Selecting a crystal from crystals of space group Imm2 by its bulk modulus

This search looks among 9 crystals of space group Imm2 for one whose bulk modulus equals 232.65 GPa, within 4.00 GPa. Candidates are calculated one after the other with PET-MAD-S 1.6 in UPET.

The following table gives the volume per atom of the candidates, as obtained in earlier calculations.

| candidate | volume per atom (Å³) |
|---|---|
| HfMoP2 | 16.0 |
| In3Sb2As | 32.6 |
| ScAlGaN3 | 9.7 |
| Sc8Te3Se5 | 22.3 |
| TaNbBi2 | 22.9 |
| ZnCd4Se5 | 27.5 |
| GeSn5C4 | 17.9 |
| ZnCd4Te5 | 33.8 |
| ZnCd4S5 | 24.1 |

The choice of candidates is guided by earlier results for crystals of space group Imm2: there, a larger volume per atom mostly comes with a lower bulk modulus.

The first candidate is TaNbBi2, with a calculated bulk modulus of 122.11 GPa.

The last result falls short of the target, so ScAlGaN3 is calculated next, with a smaller volume per atom of 9.7 Å³. It gives 230.93 GPa.

This crystal is the one that was looked for, so the search ends here.